We search 10 crystals of the NiAs type for a density of 7.3 g/cm³, allowing 0.3 g/cm³. The candidates are calculated one after another with r2SCAN, using GPAW. The following table gives the known mean atomic mass for each candidate.

| candidate | mean atomic mass (u) |
|---|---|
| PtTe | 161 |
| MoP | 63 |
| CoP | 45 |
| CoSb | 90 |
| InSe | 97 |
| BP | 21 |
| VS | 42 |
| CoBi | 134 |
| RuAs | 88 |
| CoAs | 67 |

The choice is guided by earlier results for crystals of the NiAs type, in which a higher mean atomic mass mostly comes with a higher density.

1. The search starts with PtTe, which gives 12.3 g/cm³.
2. To bring the value down, we pick a crystal whose mean atomic mass is lower: RuAs, at 88 u. The result is 9.2 g/cm³.
3. A linear estimate based on the last two results points to a mean atomic mass of about 43 u. We take VS, whose mean atomic mass of 42 u is closest among those left, and get 5.2 g/cm³.
4. From a straight line through the two latest results, we expect the target near a mean atomic mass of 66 u. The nearest remaining candidate is CoAs, with 67 u, which gives 8.2 g/cm³.
5. The linear estimate from the last two results is a mean atomic mass of about 60 u. Of the crystals left, MoP, at 63 u, is nearest, and it gives 7.3 g/cm³.

This crystal meets the target of 7.3 g/cm³ within the tolerance, so it is the one we wanted.